**The band gap of CaC2 (I4/mmm) as a function of pressure: locating a target value**

Using PBEsol in VASP 6.6.1, we search for the pressure at which the band gap of CaC2 (I4/mmm) equals 1.1 eV, give or take 0.1 eV. Since calculations could be done at 0, 5, 10 and 15 GPa only, the question must be answered among these values.

We begin at 5 GPa and obtain 0.7 eV. The result lies below the target, and the direction is not yet known, so we add a run at 0 GPa. It gives 1.1 eV. We stop here, since 1.1 eV at 0 GPa lies within the tolerance. This took two runs.